## CdZnS2 (Cm): finding the shear strain between [100] and [010] that gives a chosen minimum direct gap

At what shear strain between [100] and [010] does the minimum direct gap of CdZnS2 (Cm) reach 2.866 eV, within 0.006 eV? Calculations with GLLB-SC in GPAW 26.7.0 answer this question. The calculations start from structures relaxed with another method, PBEsol. Only the settings 0, +1.8, +3.6 and +5.4 % can be computed.

A first calculation at +5.4 % gives 2.777 eV.

With the first run at the edge of the range and its value too low, one side of the range is closed. The next run is at +3.6 %. Its value is 2.824 eV.

A linear estimate from the last two runs puts the target near +2.0 %. We run at +1.8 %, the closest available setting, and obtain 2.866 eV.

At +1.8 %, the value of 2.866 eV lies within the tolerance. The search ends after three runs.